A target elastic constant C13 among crystals that contain boron

I look for an elastic constant C13 of 124.9 GPa, within 2.0 GPa, among 9 crystals that contain boron. The calculations are done with r2SCAN in the unnamed plane-wave code, one crystal at a time.

The table below lists the volume per atom of every candidate, taken from earlier calculations.

| candidate | structure | volume per atom (Å³) |
|---|---|---|
| YAg2B2C | I4/mmm | 13.73 |
| TiB | I4_1/amd | 10.56 |
| GaBP2 | P-4m2 | 15.66 |
| W2SiB | P-6m2 | 12.99 |
| GaAg2BSe4 | I-4 | 21.96 |
| VB2 | P6/mmm | 7.75 |
| MnB | I4_1/amd | 8.39 |
| TiB2 | P6/mmm | 8.51 |
| Mg2Ni3B | R-3m | 11.50 |

Among crystals that contain boron, a larger volume per atom has mostly gone with a lower elastic constant C13 in earlier results, so I let that steer the search.

The first candidate is YAg2B2C. It gives 83.2 GPa. That is too low, so I turn to a crystal with a smaller volume per atom: MnB, at 8.39 Å³. It gives 122.3 GPa. A linear estimate from the last two runs gives a volume per atom of about 8.03 Å³. The closest candidate still available is VB2, at 7.75 Å³, and it comes out at 124.9 GPa. This is near enough to 124.9 GPa, and I take this crystal as the one sought.